Calculations with VASP at the PBE level are employed to determine the biaxial strain in the (11-20) plane at which the mean nearest-neighbour distance of Mg3Zn4O7 (R3m) equals 1.9872 Å within 0.0010 Å. Calculations are available only at -1, 0, +1 and +2 %, so the answer has to be drawn from these settings.

Starting at 0 %, one obtains 1.9970 Å. The result so far was too high, and since stretching a crystal usually moves its atoms apart, the next run used -1 %, which gave 1.9877 Å. With 1.9877 Å at -1 %, the target of 1.9872 Å is met after two runs.